Biaxial strain in the (0001) plane as a route to a target band gap in Ga2In2Se3S (P3m1)

At which biaxial strain in the (0001) plane does the band gap of Ga2In2Se3S (P3m1) reach 0.876 eV, within 0.040 eV? Calculations with r2SCAN+D3(BJ) in VASP answer this. The search is limited to the settings -2, -1, 0, +1 and +2 %, since runs are possible there and nowhere else.

The search starts at +2 %. The result is 0.699 eV. The first run used a setting at one end of the range, and its result was too low. Only settings on one side of it remain. The next run uses 0 % and gives 1.073 eV. Drawing a straight line through the last two results puts the target near +1.1 %. The next run is at +1 %, the nearest setting available, and gives 0.880 eV. That meets the target within the tolerance, so the search finishes with three runs.